We search 10 films that contain vanadium for a density of states near the Fermi level of 1.219 states/eV per atom, within 0.020 states/eV per atom, running PBEsol in the unnamed plane-wave code for one candidate at a time.

Earlier calculations give the following values of mean nearest-neighbour distance for the candidates:

\begin{tabular}{lrrr}
\hline
candidate & crystal structure & film & mean nearest-neighbour distance (Å) \\
\hline
V5S4(110) & I4/m & 6.3 Å & 2.331 \\
VAlCo2(110) & Heusler & 6.0 Å & 2.385 \\
ZrTiVN3(11-20) & P3m1 & 7.6 Å & 1.995 \\
V2SO3(100) & – & 9 Å, S at the surface & 1.902 \\
TaV2MoC4(010) & C2/m & 7.5 Å & 2.046 \\
VMn2CrAs4(010) & – & 12 Å, V at the surface & 2.352 \\
V2AlC(10-10) & P6\_3/mmc & 10.0 Å & 2.149 \\
Hf2V2SeO7(010) & – & 13 Å, Se at the surface & 1.991 \\
VFe2N3(11-20) & P3m1 & 6.0 Å & 1.777 \\
VRh8(100) & – & 8 Å, Rh at the surface & 2.561 \\
\hline
\end{tabular}

Earlier results for films that contain vanadium show that those with a larger mean nearest-neighbour distance mostly have a higher density of states near the Fermi level. We use this to guide the choice. The first candidate is ZrTiVN3(11-20), with a density of states near the Fermi level of 0.586 states/eV per atom. That's too low, so next is a crystal with a larger mean nearest-neighbour distance: VRh8(100), at 2.561 Å. It gives 1.213 states/eV per atom. That matches the target within the tolerance. This crystal is the one we were looking for.